A crystal with a volume per atom of 27.3 Å³, within a tolerance of 0.7 Å³, is sought among 11 crystals of space group Amm2. Calculations are performed one crystal at a time, with PBE in VASP.

The table below lists the candidates together with their mean atomic mass, which is available beforehand.

| candidate | mean atomic mass (u) |
|---|---|
| TaMo2CN2 | 69 |
| NbVTe5 | 112 |
| Ga2NiAg | 77 |
| RbScHf2O6 | 58 |
| CoCuC2 | 37 |
| Li2Ta2P3Cl3 | 58 |
| HfTi3Si8 | 46 |
| BaTiSe3 | 84 |
| Rb3KNi2O4 | 48 |
| La2Ga5Ni5 | 77 |
| Al12FeNi | 31 |

Among crystals of space group Amm2, a higher mean atomic mass has mostly been found together with a larger volume per atom in earlier results, and the search is guided accordingly. A first calculation for Li2Ta2P3Cl3 gave a volume per atom of 18.7 Å³. Being below the target, the result points to a higher mean atomic mass. For BaTiSe3 (mean atomic mass 84 u), the calculation gave 26.8 Å³. With this result inside the tolerance, the search among the crystals was concluded after two runs.